Crystals that contain neodymium: search by maximum atomic spin moment

This section searches 10 crystals that contain neodymium for a maximum atomic spin moment of 3.11 μB within 0.01 μB, calculating one candidate after another with PBE in VASP.

Known density of states near the Fermi level of the candidates (earlier calculations):

| candidate | structure | DOS within 0.2 eV of the Fermi level (states/eV per atom) |
|---|---|---|
| Nd2SeO2 | P-3m1 | 2.274 |
| LaNd | R-3m | 2.744 |
| LaNdAl2Si2 | Imm2 | 2.923 |
| NaNdZr2O6 | Fm-3m | 0.847 |
| LaNdBi2 | R-3m | 1.530 |
| NdFeO3 | cubic perovskite | 1.698 |
| NdPt5 | P6/mmm | 1.726 |
| NdCoAuSi3 | P-6m2 | 1.119 |
| Nd3Tl | Cu3Au type | 3.458 |
| NdO | P6_3/mmc | 2.493 |

Among crystals that contain neodymium, a higher density of states near the Fermi level has in earlier results mostly gone with a larger maximum atomic spin moment. The choice of candidates follows this rule. The first run, on NdFeO3, yields 3.05 μB. Too low. Next: Nd2SeO2, with a higher density of states near the Fermi level (2.274 states/eV per atom). Result: 2.87 μB. Contrary to the guide, Nd2SeO2 moves the result away from the target. The density of states near the Fermi level is therefore not the only factor, and the search goes on. Since the value lies below the target, Nd3Tl is chosen for its higher density of states near the Fermi level of 3.458 states/eV per atom. It yields 3.31 μB. From a straight line through the two latest results, the density of states near the Fermi level sought is about 2.920 states/eV per atom, so LaNdAl2Si2, whose density of states near the Fermi level of 2.923 states/eV per atom is nearest among those remaining, is calculated next. It gives 3.11 μB. The tolerance is met, and this crystal is the one looked for. The search took four runs.